Problem: find a crystal among 9 films with (001) faces with an ionisation energy of 7.628 eV, within 0.070 eV. Method: calculate the ionisation energy with PBE in GPAW, candidate by candidate. Before these calculations, the structures had been relaxed with PBEsol. Earlier calculations give the band gap of each candidate, as listed in the table below.

```
candidate       crystal structure                    film  band gap (eV)
GaN(001)                rock salt                   8.4 Å           0.41
Si3Ge(001)                   P2/m         6.7 Å, H-capped           1.14
RbLiF2(001)                  C2/c                  11.6 Å           5.14
SiGeSn(001)                  C2/m        10.6 Å, H-capped           0.90
PbTe(001)               rock salt                   9.6 Å           0.77
Sc3Al2N5(001)                Immm                  22.8 Å           0.52
ZnWO4(001)                      –   7 Å, O at the surface           2.20
AlGaInN3(001)                P2_1                   9.8 Å           1.69
Os3Te2Se4(001)                  –  9 Å, Te at the surface           0.21
```

For films with (001) faces, earlier results show that band gap and ionisation energy mostly rise together: a larger band gap usually means a higher ionisation energy. The choice follows from this.

Our first choice is Os3Te2Se4(001), and its ionisation energy is 4.450 eV.

This is too low, so the next candidate should have a larger band gap: ZnWO4(001), with 2.20 eV. It gives 7.586 eV.

This is the crystal we were looking for, so the search ends here.